**Dependence of the band gap of LaBO3 (Pnma) on pressure**

A target band gap of 6.831 eV for LaBO3 (Pnma), within 0.006 eV, is approached by varying the pressure, with each run computed using HSE06 in the unnamed code. Prior to these calculations, all structures were relaxed with PBEsol. Runs could be performed at 0, 1.5, 3 and 6 GPa only.

The search is started at 0 GPa, where 6.779 eV is obtained. The value from the first run at an extreme setting was found to be too low, which left settings on one side only. 1.5 GPa was taken next and gave 6.827 eV. The result falls within the tolerance, and the search was terminated at this point.